A search of crystals of space group R3m for a target mean nearest-neighbour distance

We wish to identify which of 12 crystals of space group R3m comes within 0.0300 Å of a mean nearest-neighbour distance of 2.1362 Å. Each candidate is calculated separately in UPET with PET-OMat-S.

For every candidate the mean atomic mass is already known, as listed in the following table.

| candidate | mean atomic mass (u) |
|---|---|
| MnBiO3 | 62.4 |
| MnFe2Co | 56.4 |
| ScTaPd2Sn2 | 112.7 |
| MnHgSe2 | 103.4 |
| Zn3Cd2TeS4 | 67.7 |
| Ni2Cu3AgSn2 | 81.7 |
| AlGa3As2P2 | 56.0 |
| Al3Ga2N5 | 29.0 |
| Ga5As4P | 67.9 |
| GeSnN2 | 54.8 |
| Cd4HgSe4S | 99.8 |
| Ta3NbCo8 | 92.3 |

Earlier results for crystals of space group R3m show that those with a higher mean atomic mass mostly have a larger mean nearest-neighbour distance. We use this trend to guide our choice.

To begin with, we calculate Al3Ga2N5 and find a mean nearest-neighbour distance of 1.9140 Å.

Because this is too low, the next run is for GeSnN2, a crystal with a higher mean atomic mass (54.8 u). It yields 1.9718 Å.

The result falls short of the target. Following the rule of thumb, we move to a higher mean atomic mass and calculate Ga5As4P, whose mean atomic mass is 67.9 u. The result is 2.4563 Å.

A linear estimate from the last two results suggests a mean atomic mass of roughly 59.2 u. Among those left, MnFe2Co is the nearest, at 56.4 u. Its result is 2.4369 Å.

Because this is too high, the next run is for AlGa3As2P2, a crystal with a lower mean atomic mass (56.0 u). It yields 2.4145 Å.

At this point the search has no crystal to propose. With 2.1362 Å as the goal, the results so far and the rule we followed indicate a mean atomic mass between 54.8 u and 56.0 u for the wanted crystal. None of the remaining candidates has a value in that range. For reference, the closest result was that of GeSnN2, at 1.9718 Å.